## A target lattice thermal conductivity at 300 K among crystals that contain hafnium

The target is a lattice thermal conductivity at 300 K of 10.88 W/(m K), with a tolerance of 1.00 W/(m K), among 12 crystals that contain hafnium. Each candidate is calculated in turn with PET-OMAD-S in UPET 0.3.1. Below, each candidate is shown with its mean atomic mass, which is available in advance.

<table>
<tr><th>candidate</th><th>mean atomic mass (u)</th></tr>
<tr><td>HfC (zinc blende)</td><td>95</td></tr>
<tr><td>HfPdSi (half-Heusler)</td><td>104</td></tr>
<tr><td>HfO2 (P2_1/c)</td><td>70</td></tr>
<tr><td>HfO2 (Pbcn)</td><td>70</td></tr>
<tr><td>ZrHf2TiO8 (Immm)</td><td>52</td></tr>
<tr><td>Hf3N2O3 (Cmcm)</td><td>76</td></tr>
<tr><td>Hf2SN2 (P-3m1)</td><td>83</td></tr>
<tr><td>Ba2HfTiO6 (Fm-3m)</td><td>60</td></tr>
<tr><td>HfNiSn (half-Heusler)</td><td>119</td></tr>
<tr><td>HfO2 (Pca2_1)</td><td>70</td></tr>
<tr><td>HfSn3O8 (Cmmm)</td><td>55</td></tr>
<tr><td>Sr6HfO8 (Fm-3m)</td><td>55</td></tr>
</table>

Within crystals that contain hafnium, earlier results point to a higher lattice thermal conductivity at 300 K for those with a higher mean atomic mass, in most cases. This serves as a guide in the search.

The search begins with HfNiSn, which gives 14.68 W/(m K). Too high. The search turns to HfPdSi, whose mean atomic mass of 104 u is lower, and finds 35.53 W/(m K). Contrary to the rule of thumb, HfPdSi took the value further from the target. Clearly mean atomic mass does not decide everything, and the search continues. With the result too high, ZrHf2TiO8 follows, having a lower mean atomic mass of 52 u. It gives 7.24 W/(m K). A linear estimate from the last two results gives a mean atomic mass of about 59 u. With 60 u, Ba2HfTiO6 is the closest of the remaining crystals, and it yields 6.53 W/(m K). This does not fit the rule of thumb: the result for Ba2HfTiO6 is further from the target, showing that mean atomic mass alone does not settle it. The search continues. With the result too low, HfO2 (P2_1/c) follows, having a higher mean atomic mass of 70 u. It gives 11.46 W/(m K). HfO2 (P2_1/c) meets the target with 11.46 W/(m K), close enough to 10.88 W/(m K), after five runs.